This section determines the share of P replaced by As at which the volume per atom of LiZnP (half-Heusler) reaches 17.270 Å³, within 0.090 Å³. The answer is obtained from PBE calculations in GPAW. The available runs are restricted to the settings 0, 25, 50, 75 and 100 %.

At 50 %, the first run yields 16.790 Å³. This is below the target, and a single run does not show in which direction to move. A second run is therefore made at 75 %. It gives 17.256 Å³. With this result the target of 17.270 Å³ is met within the tolerance, and the search ends.